### Biaxial strain in the (0001) plane and the mean nearest-neighbour distance of InAs (wurtzite)

Calculations with PBE in GPAW were used to find at which biaxial strain in the (0001) plane the mean nearest-neighbour distance of InAs (wurtzite) came to 2.648 Å, within 0.003 Å. The calculations could be set up only at the following settings: -3, -1.5, 0, +1.5 and +3 %.

A first run was made at 0 %, giving 2.671 Å.
At this point the result was too high. It is known that stretching a crystal usually moves its atoms apart, so the search moved to −1.5 %. This gave 2.647 Å.
That value was close enough to 2.648 Å, and the search stopped there, having taken two runs.